The aim is to find the isotropic strain that brings the shortest interatomic distance of P (black phosphorus) to 2.214 Å, within 0.002 Å. This is done by a sequence of calculations with r2SCAN+rVV10 in the unnamed code. The settings open to calculation are restricted to -2.29, -2.06, -1.65, 0, +1.01 and +1.08 %.

The starting point is −1.65 %, for which 2.196 Å is found.
Because the current result is too low and stretching the lattice lengthens the bonds, the search proceeds to 0 %. The value found there is 2.213 Å.
This is within the tolerance, and the search ends.